The aim is to find the pressure at which Mg (hcp) has a volume per atom of 20.036 Å³, to within 0.100 Å³. I use r2SCAN in GPAW. Runs are available at 0, 1.5, 3 and 6 GPa and at no other settings.

My first run is at 0 GPa. It gives 22.606 Å³. So far the result is too high. Because pressure lowers the volume per atom, the next run used 1.5 GPa. It gives 21.826 Å³. A linear estimate from the two latest runs gives about 4.9 GPa. The closest setting I can use is 6 GPa. It gives 20.053 Å³. This result lies within the tolerance of the target, and I stop after three runs.